## Finding the biaxial strain in the (0001) plane at which TiMoTe2S2 (P-6m2) reaches a target in-plane stress

Here the biaxial strain in the (0001) plane is varied until the in-plane stress of TiMoTe2S2 (P-6m2) comes to 1.189 GPa, allowing 0.200 GPa either way. Each run is a PBE+D3(BJ) calculation in VASP. The set of settings is fixed at -1.5, -0.75, +0.75 and +1.5 %, and runs outside that set are not possible.

The first calculation is at -1.5 % and yields -2.292 GPa.

So far the result is too low, and because more stretching needs more tensile stress, the search moves to +0.75 %. That run gives 1.125 GPa. That counts as a match for the target, and the search is finished after two runs.